We sought, among 10 crystals that contain tin, one with a maximum zone-centre phonon frequency without LO shift of 224 cm⁻¹, within 10 cm⁻¹. The maximum zone-centre phonon frequency without LO shift was calculated for one candidate at a time, using PET-OMat-S in UPET 0.3.1.

Values of the volume per atom from earlier calculations are available for all candidates and are collected in the table below.

```
candidate       structure  volume per atom (Å³)
Ru4Ge3Sn               R3                  15.4
CuAuPdSn             Pmm2                  16.8
Sn2C         antifluorite                  21.3
La2Ni2Sn           P4/mbm                  22.5
Ni2Pd2Si3Sn            Pm                  14.9
LaNi2SnPb            I4mm                  21.8
In2AgSn            P4/mmm                  24.8
Ge4SnTe2S3           I4mm                  25.7
Al2SnPbO6           Fm-3m                  10.9
AgPdSn             I4/mmm                  19.3
```

In earlier results for crystals that contain tin, those with a larger volume per atom were mostly found to have a lower maximum zone-centre phonon frequency without LO shift, and the candidates were selected accordingly.

For In2AgSn, the first candidate, the calculated maximum zone-centre phonon frequency without LO shift is 97 cm⁻¹. Next, LaNi2SnPb was chosen for its smaller volume per atom of 21.8 Å³, since the previous value was too low. It yields 224 cm⁻¹. No other candidates were needed, because this crystal meets the target of 224 cm⁻¹ within the tolerance.